The goal is a longitudinal speed of sound of 2.911 km/s for CsF (rock salt), with a tolerance of 0.030 km/s. We vary the share of F replaced by H and calculate each case with PBEsol in VASP. The available settings are limited to 0, 25, 50, 75 and 100 %. Other settings cannot be computed.

At 75 %, the starting point, the value comes out as 2.499 km/s. We are below the target so far. To learn which way to go, we calculate at 25 % as well, which gives 2.779 km/s. The last two runs define a straight line. It meets the target at about 1 %, so we take the nearest setting, 0 %. The result is 2.916 km/s. The result lies within the tolerance, so no further runs are needed.